In this exercise we look among 11 crystals that contain fluorine for one with a refractive index of 1.736, within 0.010. The refractive index is calculated for one candidate at a time with PBE in VASP 6.6.1. Earlier calculations already give the minimum direct gap for each candidate, as listed in the following table.

| candidate | minimum direct gap (eV) |
|---|---|
| LiScF4 (R-3m) | 5.9 |
| CsF (rock salt) | 5.5 |
| RbBe2BO3F2 (R32) | 5.9 |
| Rb2GeF6 (P-3m1) | 5.8 |
| CdHOF (P6_3mc) | 2.2 |
| H4NF (P6_3mc) | 6.2 |
| ZnF2 (fluorite) | 4.0 |
| CdF2 (fluorite) | 3.4 |
| LiAgF2 (I-42d) | 1.4 |
| Ba2NF (P-3m1) | 1.7 |
| CdPtF6 (R-3) | 2.0 |

The choice of candidates is guided by earlier results for crystals that contain fluorine, in which a larger minimum direct gap mostly comes with a lower refractive index. Our first choice is ZnF2. Its refractive index is 1.674. Because the value is below the target, we look for a smaller minimum direct gap and take CdF2 (3.4 eV). Its result is 1.679. Since we are below the target, the next candidate should have a smaller minimum direct gap. We choose CdHOF, whose minimum direct gap is 2.2 eV, and get 1.692. That falls short of the target, so we move to CdPtF6, which has a smaller minimum direct gap of 2.0 eV. The calculation gives 1.730. This crystal is therefore the one we were looking for, and the search ends here.